To find the biaxial strain in the (100) plane that gives Si2GeN4 (Pm) a band gap of 3.803 eV within 0.010 eV, I ran RPBE calculations in VASP 6.6.1. Before these calculations, the structures were relaxed with PBEsol, a different method. Settings other than -3, -2, -1 and 0 % cannot be run.

I started at -3 %, which gives 3.993 eV.
With the first run at the limit of the range giving a value that was too high, every remaining setting lies on one side of it. Next in line was -2 %, which gave 3.988 eV.
Since the last step helped but not enough, the next setting is -1 %, which gives 3.913 eV.
Drawing a straight line through the last two results puts the target near +0.5 %. I ran the nearest setting, 0 %, and got 3.796 eV.
That is close enough to 3.803 eV, so no further runs are needed.